Here are 17 crystals that contain zirconium. We want one whose band gap comes to 0.266 eV, within 0.040 eV. Candidates are calculated one after another with rSCAN in VASP. A separate method, PBE+D3(BJ), was used to relax the structures first.

Each candidate comes with a known mean atomic mass:

```
candidate      structure  mean atomic mass (u)
ZrMo2O8            P-3m1                 37.37
ZrSeS              P-3m1                 67.42
ZrSn2Se3S3          P3m1                 73.53
ZrSnS4              P2/m                 56.36
ZrW3Se4S4          P-6m2                 90.57
ZrHf3Te4S4            Cm                105.44
ZrSe2          CdI2 type                 83.06
Zr2Hf3S10           C2/m                 69.23
ZrHfSe4             P2/m                 97.60
ZrS2           CdI2 type                 51.78
Zr3HfSe8           P-3m1                 90.33
Zr2TeSe3           P-3m1                 91.16
ZrHf3Se8           P-3m1                104.87
ZrPtS4              P2/m                 69.09
ZrNbSn4Se6S6        P3m1                 73.62
ZrSeS               P3m1                 67.42
ZrHf3Te4Se2S2         Cm                113.26
```

In earlier results for crystals that contain zirconium, those with a higher mean atomic mass mostly had a smaller band gap. This rule shapes which candidate comes next. We start with ZrPtS4. The calculation gives 0.745 eV. This is above the target. A candidate with a higher mean atomic mass should help, and ZrSe2 has one, at 83.06 u. Its result is 0.285 eV. That makes this crystal the answer. It took two runs to find it.